The task was to find, by calculation with LDA in GPAW 26.7.0, the biaxial strain in the (0001) plane at which MgPbSeS (P-6m2) has a density of 6.25 g/cm³ within 0.01 g/cm³. I should say that runs are possible at -0.8, 0, +0.8 and +1.6 % and at nothing in between.

The first run was at 0 %, with a result of 6.39 g/cm³. The value so far is too high. Since stretching a crystal usually lowers its density, the next setting belongs on the side that corrects this, so I tried +1.6 %, which gives 6.25 g/cm³. This result is close enough to 6.25 g/cm³, so no further runs are needed. The search took two runs in total.